Using Elk with PBEsol, we looked for the biaxial strain in the (11-20) plane at which AlN (wurtzite) attains a minimum direct gap of 4.29 eV, accepting results within 0.01 eV. The geometries used throughout were relaxed beforehand with r2SCAN, a different method from the one used for the properties. Runs are available at -2.4, -1.6, -0.8 and 0 % and at no other settings.

Our first calculation was done at 0 %. It yields 4.18 eV. Because the first run was already at a limit of the range and came out too low, the remaining choices all fall on one side. -1.6 % was next in line and produced 4.29 eV. This meets the target: at -1.6 %, the result is 4.29 eV, after two runs in total.